Setting the volume per atom of CrAgSe2 (R3m) by varying the biaxial strain in the (0001) plane

Using PBE in the unnamed code, we search for the biaxial strain in the (0001) plane at which the volume per atom of CrAgSe2 (R3m) equals 21.381 Å³, give or take 0.030 Å³. Since calculations could be done at -0.5, 0, +0.5 and +1 % only, the question must be answered among these values.

Starting at 0 %, we find 21.448 Å³.

The value so far is too high. Since stretching a crystal usually gives it more volume, the next setting to try is -0.5 %, which gives 21.320 Å³.

No available setting meets the tolerance. The neighbouring settings -0.5 % and 0 % bracket 21.381 Å³, yet both miss it. -0.5 % comes closest, with 21.320 Å³, and linear interpolation puts the target at roughly -0.26 %.